At which biaxial strain in the (001) plane does the mean nearest-neighbour distance of Cd2HgTe3 (I-4m2) reach 2.8014 Å, within 0.0009 Å? This section answers the question with PBEsol calculations in VASP. You may choose only among -2.4, -1.6, -0.8 and 0 %, since no other settings can be run.

We start at -0.8 %. This gives 2.8089 Å. We know that stretching a crystal usually moves its atoms apart. With the current value too high, this points to -2.4 % as the next setting, which gives 2.7997 Å.

One result at -2.4 % and one at -0.8 % enclose the target. The next step is -1.6 %, between them, with a result of 2.8043 Å. Neither -2.4 % nor -1.6 % gives a result within the tolerance, although 2.8014 Å lies between their results and no setting exists between them. Of the two, -2.4 % is closer, with 2.7997 Å. If we draw a straight line between the two results, it meets the target at about -2.10 %.